Question: which of 14 crystals that contain arsenic has a density of 12.6 g/cm³, within 0.2 g/cm³? We calculate the density with r2SCAN in VASP, one candidate at a time.

For each candidate we already have the mean atomic mass:

| candidate | structure | mean atomic mass (u) |
|---|---|---|
| Al5BAs6 | P3m1 | 50 |
| PtAs | NiAs type | 135 |
| AlGa2As2N | Cm | 55 |
| Au3AsS4 | I-42m | 99 |
| Al2Ga2Sb3As | Pm | 79 |
| Ga4SbAsP2 | P-42m | 67 |
| BaCaAsI | Pmm2 | 95 |
| Al8Ga2SbAs5P4 | C2 | 49 |
| AlAs | wurtzite | 51 |
| Sn3As2 | Pn-3m | 101 |
| InBAsN | P3m1 | 54 |
| Al4GaSb3As2 | Cm | 69 |
| Zn2AsBr | R-3m | 71 |
| AlIn2BAs4 | Cm | 71 |

The choice is guided by earlier results for crystals that contain arsenic, in which a higher mean atomic mass mostly meant a higher density. The first crystal calculated is Al4GaSb3As2. Result: 4.3 g/cm³. The result is below the target, so we move to a higher mean atomic mass. PtAs has 135 u and gives 12.6 g/cm³. That settles it. This crystal is the one looked for.